The question was at which pressure the lattice parameter a of Sc3InN4 (C2/m) would reach 10.57 Å, within 0.01 Å, and we answered it with PBE calculations in VASP. Only the settings 0, 1.5, 3, 4.5 and 6 GPa are admissible for the calculations.

We started at 0 GPa and got 10.68 Å. Since pressure usually shortens the lattice parameters, and our value was too high, we went to 1.5 GPa next. It came out at 10.65 Å. A straight line through the last two runs reached the target at about 5.5 GPa. The nearest setting available was 6 GPa, and it gave 10.57 Å. So we had hit the target within the tolerance and stopped.